A prescribed band gap for RbSbF6 (R-3) and the thickness of a film with (11-20) faces required to reach it

For RbSbF6 (R-3), the thickness of a film with (11-20) faces is sought at which the band gap amounts to 7.509 eV, with a tolerance of 0.020 eV. Calculations with HSEsol in VASP 6.6.1 serve to find it. The crystal structures had been relaxed beforehand with r2SCAN. The settings open to calculation are restricted to 3.9, 7.7, 11.6 and 15.5 Å.

The starting point is 11.6 Å, for which 7.585 eV is found. The value obtained is too high. To establish which way to go, a further run is carried out at 7.7 Å, which yields 7.727 eV. The change was in the wrong sense, and the setting is therefore moved to the other side, to 15.5 Å, where 7.522 eV is obtained. This value lies within the tolerance of the target, so the search is concluded after three runs.